At what share of Ta replaced by Zr does the density of states near the Fermi level of Ta (bcc) come to 1.27 states/eV per atom, within 0.01 states/eV per atom? To answer this, we carried out PBEsol calculations with VASP 6.6.1. Runs could be performed only at 0, 3.12, 6.25 and 12.5 %.

The first run, at 3.12 %, gives 1.29 states/eV per atom. The result is too high, but with only one point the direction of change is unknown. A second run at 12.5 % gives 1.37 states/eV per atom.

A straight line through the last two runs reaches the target at about 0.8 %. The nearest available setting is 0 %, which gives 1.27 states/eV per atom. The result falls within the tolerance, which completes the search after three runs.